The task is to find the biaxial strain in its plane at which the minimum direct gap of MgSn3O4 (single layer) reaches 2.886 eV, within 0.005 eV. We answer it with TPSS calculations in VASP. Before these calculations, the structures were relaxed with PBEsol, which is not the method used for the values themselves. Calculations are available only at -0.75, 0, +0.75 and +1.5 %, so the answer has to be chosen from among these settings.

We begin at 0 % and obtain 2.923 eV. The value is above the target, but one run alone does not show the direction, so we try +1.5 % next and obtain 2.838 eV. Drawing a straight line through the last two results, we expect the target near +0.65 %. We therefore run at +0.75 %, the closest available setting, and obtain 2.884 eV. The result agrees with 2.886 eV to within the tolerance, and no further runs are needed.